Task: find the share of Zr replaced by Ti at which the band gap of ZrO2 (P4_2/nmc) reaches 4.601 eV, within 0.080 eV. Calculations with r2SCAN in the unnamed plane-wave code answer this. The available settings are 0, 25, 50, 75 and 100 %, and nothing in between can be run.

The first run, at 50 %, gives 3.648 eV. Below target. A second run at 100 % is needed to see the direction, and it gives 2.938 eV. Moving that way was a mistake. A run at 25 %, on the other side, yields 3.880 eV. Right direction, too short a step. Moving on to 0 % gives 4.601 eV. This lies within the tolerance. Done in four runs.

The table gives every run, in order of execution.

| share replaced (%) | band gap (eV) |
|---|---|
| 50 | 3.648 |
| 100 | 2.938 |
| 25 | 3.880 |
| 0 | 4.601 |